We searched 11 crystals of space group I-4m2 for a crystal whose minimum direct gap equals 4.7 eV to within 0.1 eV, calculating one candidate at a time with PBEsol in GPAW. Previously calculated values of the volume per atom for the candidates are summarised below.

| candidate | volume per atom (Å³) |
|---|---|
| ZrHf2SiO8 | 12.020 |
| Mg3Te2S | 29.231 |
| YNbO4 | 14.445 |
| InSi2SbO8 | 10.777 |
| ZrTiSi2O8 | 10.367 |
| Si2Sn | 24.424 |
| KGaF4 | 15.925 |
| Al3SbAs2 | 24.914 |
| ZrHfC2O8 | 9.240 |
| Zn3Te2S | 24.726 |
| Mg3Te2Se | 30.752 |

Earlier results for crystals of space group I-4m2 showed that those with a larger volume per atom mostly had a smaller minimum direct gap. This guided the choice of candidates. Starting with Si2Sn, we obtained 0.3 eV. The value was below the target. A crystal with a smaller volume per atom, ZrHfC2O8 at 9.240 Å³, was calculated next and yielded 4.6 eV. With this result, the crystal that was looked for had been found.